The search covers 11 crystals that contain boron, with the aim of finding a longitudinal speed of sound of 5.723 km/s (tolerance 0.100 km/s). Candidates were calculated one after another with PET-OMat-S in UPET.

The table below lists the mean nearest-neighbour distance of each candidate as known from earlier calculations.

| candidate | mean nearest-neighbour distance (Å) |
|---|---|
| GaB3Sb2AsP (Pm) | 2.153 |
| DyLuIr6B4 (P6/mmm) | 2.368 |
| GaIn2BSb4 (R3m) | 2.597 |
| AlBSbAs (Pmm2) | 2.311 |
| Nb4BP2N (P-3m1) | 2.339 |
| FeCoB2 (Pmma) | 1.965 |
| B3SbAsP (Cm) | 2.036 |
| TaB2 (R-3m) | 1.959 |
| InB2Sb3 (Imm2) | 2.400 |
| Zr2MnMoB8 (Pmmm) | 2.000 |
| Sc3InB (Pm-3m) | 2.540 |

Within crystals that contain boron, earlier results link a larger mean nearest-neighbour distance to a lower longitudinal speed of sound in most cases. The candidates were chosen on this basis. First, GaIn2BSb4 was calculated. The result is 3.630 km/s. Since the value falls short of the target, AlBSbAs was taken next because of its smaller mean nearest-neighbour distance of 2.311 Å. The result is 5.333 km/s. The result is too low. The next candidate, GaB3Sb2AsP, has a smaller mean nearest-neighbour distance (2.153 Å) and gives 5.730 km/s. This crystal is the one sought, and the search ends after three runs.